Let us find the thickness of a film with (100) faces at which ZnGeN2 (Pna2_1) reaches a surface energy of 1.753 J/m², to within 0.002 J/m². We try settings one at a time, calculating each with Quantum ESPRESSO at the PBEsol level. Keep in mind that results can be obtained for 5.4, 8.2, 10.9 and 13.6 Å only, so those are the settings we can check.

The first run, at 8.2 Å, gives 1.727 J/m².

The value is below the target, but a single run does not show the direction. A second run at 5.4 Å gives 1.580 J/m².

That moved us away from the target. We turn around and run 10.9 Å, which gives 1.754 J/m².

The result falls within the tolerance, so the search is finished after three runs.